For Ca2Ga3Ag3 (Pm), we seek the biaxial strain in the (010) plane that brings the strain normal to the plane to 1.395 %, allowing a deviation of 0.300 %. The values come from UPET calculations with PET-OMat-S. Calculations are available at -3, -1.5, +1.5 and +3 % and at no other settings.

A first calculation is made at +1.5 % and returns −1.279 %. With the current result too low, the next step follows from the fact that a crystal that is stretched in a plane usually gets thinner across it. That step is −3 %, and its value is 2.971 %.

A linear estimate from the last two results puts the target near −1.3 %. The closest setting that can be used is −1.5 %, where the result is 1.530 %. This lies within the tolerance of the target, and the search ends after three runs.